# Which of the crystals of three elements has the required minimum direct gap?

Which of 9 crystals of three elements has a minimum direct gap of 1.857 eV, to within 0.090 eV? The minimum direct gap is calculated with LDA in GPAW 26.7.0, one candidate at a time.

We begin with the formation energy of each candidate, known from previous calculations and set out below.

| candidate | formation energy (eV/atom) |
|---|---|
| CdPb2Se3 (P-3m1) | -0.495 |
| RbLuS2 (R-3m) | -1.977 |
| Al3Ga5S8 (P3m1) | -0.818 |
| Al2Si2O7 (Fd-3m) | -2.987 |
| MgZn3S4 (P3m1) | -1.049 |
| Si3Ge3N8 (Pm) | -0.838 |
| Hf3Se2S4 (P-3m1) | -1.580 |
| TiGeO4 (I-4m2) | -2.660 |
| BiAsO4 (I4_1/a) | -1.578 |

Among crystals of three elements, a higher formation energy has mostly gone with a smaller minimum direct gap in earlier results, and this guides which candidate to try.

1. The first candidate is Si3Ge3N8, whose minimum direct gap comes out at 3.483 eV.
2. Too high, so a higher formation energy is wanted. We take CdPb2Se3 (-0.495 eV/atom), which yields 0.296 eV.
3. A linear estimate from the last two results points to a formation energy of roughly -0.663 eV/atom. Among those not yet tried, Al3Ga5S8 lies nearest with -0.818 eV/atom, and we obtain 1.903 eV.

This is the crystal that meets the target of 1.857 eV, and we stop after three runs.